### A crystal with a given density of states near the Fermi level among films with (11-20) faces

The aim is to find, among 12 films with (11-20) faces, one with a density of states near the Fermi level of 0.942 states/eV per atom ± 0.020 states/eV per atom. Candidates are calculated one by one with PBEsol in the unnamed plane-wave code.

The table below lists the mean nearest-neighbour distance of each candidate from earlier calculations.

| candidate | crystal structure | film | mean nearest-neighbour distance (Å) |
|---|---|---|---|
| TiWC2(11-20) | R-3m | 4.6 Å | 2.0792 |
| TiNbAl2Ru4(11-20) | R-3m | 4.3 Å | 2.4901 |
| BaRu2O6(11-20) | P-31m | 10.6 Å | 1.9477 |
| TiSnSe(11-20) | P3m1 | 5.0 Å | 2.5661 |
| V6Mo(11-20) | R-3 | 11.1 Å | 2.4724 |
| SnTeSe(11-20) | P3m1 | 10.3 Å | 2.7415 |
| Mn2TeSe(11-20) | R3m | 6.3 Å | 2.5059 |
| Na2MnN2(11-20) | P-3m1 | 8.9 Å | 2.0042 |
| Zr3TaW2C6(11-20) | – | 9 Å, Ta at the surface | 2.1530 |
| Mn2ZnO6(11-20) | P-31m | 9.6 Å | 1.7880 |
| HfTaC2(11-20) | R-3m | 6.4 Å | 2.1109 |
| CoCu2Ru(11-20) | P3m1 | 5.1 Å | 2.4018 |

Earlier data on films with (11-20) faces show a trend. A larger mean nearest-neighbour distance mostly comes with a higher density of states near the Fermi level.

1. The search begins with HfTaC2(11-20). The calculated density of states near the Fermi level is 0.428 states/eV per atom.
2. The value is below the target, so we pick a larger mean nearest-neighbour distance. TiSnSe(11-20) has 2.5661 Å and gives 0.942 states/eV per atom.

This crystal matches the target. No further candidates are needed.